**Searching among crystals that contain silicon for a chosen transverse speed of sound**

Suppose we need a crystal with a transverse speed of sound of 3.8 km/s, within 0.1 km/s, from a set of 14 crystals that contain silicon. Calculations with PET-OMat-S in UPET are done for one candidate after another. The following table gives the known mean atomic mass for every candidate.

\begin{tabular}{lrr}
\hline
candidate & structure & mean atomic mass (u) \\
\hline
Pd2Pt3RuSi3 & Amm2 & 109.27 \\
Nb3CoNi4Si4 & Pm & 57.06 \\
CoWSi2 & P4/mmm & 74.74 \\
TaSi3C4 & P3m1 & 39.16 \\
ZrNiRuSi2 & I-4m2 & 61.43 \\
Co2Ni2SiGe & P-6m2 & 55.99 \\
Si2Ge2SnC & Imm2 & 55.36 \\
ZrHfTi2Si4 & Pm & 59.72 \\
HfCo2NiSi4 & Pm & 58.42 \\
ZrTiSi3Ge & C2 & 49.33 \\
PtIrSi & half-Heusler & 138.46 \\
Ti3Co3Si2Ge & P-6 & 49.91 \\
FePdSiGe & P2\_1 & 65.75 \\
Pt2SiGe & P2\_1 & 122.72 \\
\hline
\end{tabular}

The choice is guided by a trend seen in earlier results for crystals that contain silicon: a higher mean atomic mass mostly comes with a lower transverse speed of sound.

1. We begin with HfCo2NiSi4, which gives 2.7 km/s.
2. This is too low, so we turn to a crystal with a lower mean atomic mass: TaSi3C4, with 39.16 u. It gives 4.5 km/s.
3. A straight line through the last two results puts the target at a mean atomic mass of about 46.65 u. Of the remaining candidates, ZrTiSi3Ge comes nearest with 49.33 u, and it gives 4.1 km/s.
4. From a linear estimate based on the last two candidates, a mean atomic mass of about 56.96 u should meet the target. The nearest remaining crystal is Nb3CoNi4Si4, with 57.06 u, and its result is 3.4 km/s.
5. Joining the two most recent results by a straight line, the target should lie at a mean atomic mass of roughly 52.64 u. We therefore try Si2Ge2SnC (55.36 u) and obtain 3.4 km/s.
6. The result is too low. Following the rule of thumb, we pick Ti3Co3Si2Ge, which has a lower mean atomic mass of 49.91 u, and obtain 3.8 km/s.

It matches the target of 3.8 km/s, and the search stops with this crystal.